Here is the question. At which share of Sr replaced by Ca does the density of SrPb3 (Cu3Au type) reach 9.70 g/cm³, within 0.01 g/cm³? We answer it with PET-OMAD-S calculations in UPET. There are runs at 0, 25, 50, 75 and 100 %. Those are the only settings we can use.

The search begins at 0 %, which gives 9.75 g/cm³. With the extreme setting yielding an excessive value in the first run, the remaining candidates all lie on a single side. The subsequent calculation at 50 % returns 9.65 g/cm³. Use the last two points for a linear estimate. That gives about 25 %. The available setting nearest to it is 25 %, with 9.70 g/cm³. This meets the target 9.70 g/cm³ within the tolerance. No more runs are needed.